**Search over biaxial strain in the (0001) plane for a chosen density of MgI2 (R-3m)**

I want the biaxial strain in the (0001) plane at which MgI2 (R-3m) has a density of 4.61 g/cm³, to within 0.01 g/cm³. The runs are PBE+D4 calculations in VASP 6.6.1. The settings available to me are -2.4, -1.6, -0.8 and 0 %, and no others.

Run 1, at 0 %, gives 4.56 g/cm³. The value so far is too low. Since stretching a crystal usually lowers its density, I moved to -0.8 %, which gives 4.61 g/cm³. Close enough to 4.61 g/cm³. I stop the search after two runs.